Which of the crystals that contain tantalum has the wanted density of states near the Fermi level

Among 8 crystals that contain tantalum, we search for a density of states near the Fermi level of 0.282 states/eV per atom, with a tolerance of 0.010 states/eV per atom. The density of states near the Fermi level is calculated for one candidate after another, with PBEsol in VASP 6.6.1. We already have the mean nearest-neighbour distance for each candidate from earlier calculations. Here they are.

| candidate | structure | mean nearest-neighbour distance (Å) |
|---|---|---|
| Ta2Co3Si4 | P-3m1 | 2.325 |
| Hf4TaC2N3 | R-3m | 2.242 |
| TaNi2Pb | Heusler | 2.685 |
| TaAlPt2 | P4/mmm | 2.683 |
| TiTaSi4 | F222 | 2.531 |
| Ta6ZnNi | Pm-3 | 2.592 |
| HfTaV2Ge2 | P4mm | 2.590 |
| Ta2CS | P6_3/mmc | 2.286 |

Earlier results for crystals that contain tantalum show a trend. Those with a larger mean nearest-neighbour distance mostly have a higher density of states near the Fermi level. I used this to choose the next candidate.

The first candidate is Ta6ZnNi. Its density of states near the Fermi level comes out as 1.377 states/eV per atom. That value is too high. We move to a smaller mean nearest-neighbour distance and take Ta2CS, whose mean nearest-neighbour distance is 2.286 Å. The result is 0.362 states/eV per atom. Fitting a straight line to the last two results, we expect the target at a mean nearest-neighbour distance of about 2.262 Å. The best match left is Hf4TaC2N3, with 2.242 Å. This gives 0.283 states/eV per atom. This is within the tolerance of the target. So this is the crystal we were looking for.